This search varies the share of Al replaced by Ge for Al2O3 (C2/m). The target is a lattice parameter c of 5.95 Å, give or take 0.01 Å. The calculations use MACE-MPA-0 in MACE 0.3.16. The runs are limited to 0, 8.33, 12.5 and 25 %.

The search begins with a run at 8.33 %, which gives 5.68 Å. The value is below the target. The direction is not yet known, so a second run follows at 0 %. It gives 5.67 Å. The last change made things worse. We switch to the other side and try 12.5 %. There the value is 5.70 Å. The value moved toward the target but did not reach it. A run further on, at 25 %, gives 5.95 Å. This is within the tolerance of the target, 5.95 Å. The search ends here, after four runs.

The table below lists all runs in the order they were made.

```json
[
  {"share replaced (%)": 8.33, "c (Å)": 5.68},
  {"share replaced (%)": 0, "c (Å)": 5.67},
  {"share replaced (%)": 12.5, "c (Å)": 5.70},
  {"share replaced (%)": 25, "c (Å)": 5.95}
]
```